# Setting biaxial strain in the (001) plane so that Ni3Sn2 (Pnma) has the wanted mean nearest-neighbour distance

Which biaxial strain in the (001) plane gives Ni3Sn2 (Pnma) a mean nearest-neighbour distance of 2.501 Å, within 0.002 Å? Each run is a PET-MAD-S 1.6 calculation in UPET. The available settings are -2, -1, 0, +1 and +2 %, and no runs can be made at other values.

At 0 % the calculation gives 2.513 Å. The last result is too high, and stretching a crystal usually moves its atoms apart. The next run therefore uses -2 % and gives 2.485 Å.

From a linear estimate, the target lies at about -0.9 %. Running the nearest setting, -1 %: 2.502 Å. That is near enough to 2.501 Å, so the search ends after three runs.